### Finding the biaxial strain in the (001) plane at which AlGa2As3 (Imm2) reaches a target band gap

To find the biaxial strain in the (001) plane that brings the band gap of AlGa2As3 (Imm2) to 0.816 eV (tolerance 0.020 eV), we ran a series of PBE calculations in Quantum ESPRESSO. Prior to these calculations, all structures were relaxed with PBEsol. Only the settings -1.6, -0.8, 0, +0.8 and +1.6 % are accessible in the present set of runs.

Starting from 0 %, we obtain 0.878 eV. To establish a direction after this too-high value, we calculated at −0.8 %, obtaining 0.913 eV. A straight line through the last two runs reaches the target at about +1.42 %. The nearest available setting, +1.6 %, gives 0.653 eV. With the target bracketed by 0 % and +1.6 %, a run at the intermediate setting +0.8 % yields 0.767 eV. Neither 0 % nor +0.8 %, which are neighbouring settings, gives a result within the tolerance, although the target of 0.816 eV lies between their values. The closest result is that of +0.8 %, namely 0.767 eV. A linear estimate between the two points gives about +0.45 %.